The search covers 10 crystals of space group Pm-3m and looks for a shear modulus of 56.85 GPa within 2.00 GPa. Each candidate is calculated in turn with MACE-MPA-0 in MACE.

Earlier calculations give the volume per atom of each candidate:

| candidate | volume per atom (Å³) |
|---|---|
| Ba3PbS4 | 32.0 |
| Y3ScO | 23.4 |
| Eu3CoO4 | 14.9 |
| Fe3PdN | 11.3 |
| Eu3CdO4 | 15.8 |
| Zr3HfN4 | 12.1 |
| CaLi2Si | 20.2 |
| CaB6 | 10.1 |
| LiAg2Sn | 18.6 |
| BaCa3O | 30.1 |

In earlier results on crystals of space group Pm-3m, volumes per atom and shear moduli mostly move in opposite directions, a larger volume per atom going with a lower shear modulus. The search relies on this.

1. First, CaLi2Si is calculated. Its shear modulus is 16.43 GPa.
2. The result lies below the target, so the search moves to a smaller volume per atom. Fe3PdN, at 11.3 Å³, gives 70.67 GPa.
3. The linear estimate from the last two results is a volume per atom of about 13.6 Å³. The closest candidate left is Eu3CoO4, at 14.9 Å³, which gives 62.26 GPa.
4. The last two results give a linear estimate of about 17.2 Å³ for the volume per atom, so Eu3CdO4, at 15.8 Å³, is next. It gives 55.78 GPa.

The search stops here, since this crystal matches 56.85 GPa.